## Volume per atom screening across crystals of the WC type

The task is to find which of 13 crystals of the WC type has a volume per atom of 13.15 Å³, within 0.30 Å³. Single-candidate runs with rSCAN in GPAW are used.

Candidates and their known mean atomic mass:

| candidate | mean atomic mass (u) |
|---|---|
| NbP | 61.94 |
| AlRu | 64.03 |
| NbAs | 83.91 |
| TiAl | 37.42 |
| TaAl | 103.97 |
| AlN | 20.49 |
| SiC | 20.05 |
| NbC | 52.46 |
| RuSi | 64.58 |
| NbAl | 59.94 |
| AlW | 105.41 |
| SnSb | 120.23 |
| WN | 98.92 |

Among crystals of the WC type, a higher mean atomic mass mostly goes with a larger volume per atom, according to earlier results. The choice of the next candidate follows this trend.

The search begins with SiC, for which the calculated volume per atom is 8.97 Å³.

The value is below the target. The next candidate, NbC, has a higher mean atomic mass (52.46 u) and gives 11.49 Å³.

By a linear estimate, the target corresponds to a mean atomic mass of roughly 73.81 u. Of those left, RuSi, at 64.58 u, is the closest and yields 13.28 Å³.

This is within the tolerance of the target, so this crystal is the one sought.